Goal: a density of 3.184 g/cm³ for Rb3Sb (P6_3/mmc), within 0.010 g/cm³, by choice of biaxial strain in the (0001) plane. The runs are done with CHGNet 0.3.0 in the chgnet package. Only the settings -2.4, -1.2, 0, +1.2 and +2.4 % are available for runs.

The first run, at 0 %, gives 3.130 g/cm³. So far the result is too low. We know that stretching a crystal usually lowers its density. This points to -1.2 % as the next setting, which gives 3.178 g/cm³. The deviation from the target of 3.184 g/cm³ is within the tolerance, so no further runs are needed.